### Finding the pressure that gives TiPbSO2 (Amm2) a chosen lattice parameter b

For TiPbSO2 (Amm2), the task is to locate the pressure that gives a lattice parameter b of 5.558 Å, with a tolerance of 0.010 Å. The runs are done with PBE in VASP. Runs exist for 0, 4, 8 and 12 GPa and for no other settings, so the question has to be answered on this grid.

A first calculation at 0 GPa yields 5.720 Å.

Our current result is too high. We know from physics that pressure usually shortens the lattice parameters. This points to 8 GPa as the next setting, and the calculation gives 5.585 Å.

The change was in the right direction, yet too small. Going further, to 12 GPa, gives 5.536 Å.

The search therefore ends without a setting that reaches the target within the tolerance. The results for 8 GPa and 12 GPa, which sit next to each other in the range, bracket the target of 5.558 Å, but both lie outside the tolerance. The best we can report is 12 GPa, with 5.536 Å, and a linear interpolation places the target at roughly 10.2 GPa.